At which biaxial strain in the (0001) plane does the volume per atom of Ge3Sn (P-3m1) come to 26.59 Å³, within 0.05 Å³? This is answered by GFN1-xTB calculations carried out in tblite 0.8.0. Runs are restricted to -1.6, -0.8, 0, +0.8 and +1.6 %, and no other settings can be used.

A first run is made at 0 %, giving 26.31 Å³. It is known that stretching a crystal usually gives it more volume. With the current value too low, +1.6 % was therefore chosen next, and 26.83 Å³ was obtained. Linear estimation from the last two runs gives about +0.86 %. The run is made at +0.8 %, the closest available, with the result 26.59 Å³. This is within the tolerance, and the search ends.

The table below gives every run described above, in the sequence in which the runs were carried out.

<table>
<tr><th>strain (%)</th><th>volume per atom (Å³)</th></tr>
<tr><td>0</td><td>26.31</td></tr>
<tr><td>1.6</td><td>26.83</td></tr>
<tr><td>0.8</td><td>26.59</td></tr>
</table>